Determination of the share of Cl replaced by Br giving a set longitudinal speed of sound for RbCl (rock salt)

Question: at which share of Cl replaced by Br does the longitudinal speed of sound of RbCl (rock salt) reach 2.809 km/s, within 0.030 km/s? Answered by calculations with PET-OMAD-S in UPET. Only the settings 0, 25, 50, 75 and 100 % are available for calculation.

Starting at 75 %: 2.730 km/s. Below the target, with no direction known from a single run. Run 2, at 100 %: 2.505 km/s.

Going the other way, to 25 %: 2.941 km/s. The linear estimate is about 48 %, and the nearest setting available is 50 %. It gives 2.815 km/s. This is within the tolerance, and the search ends.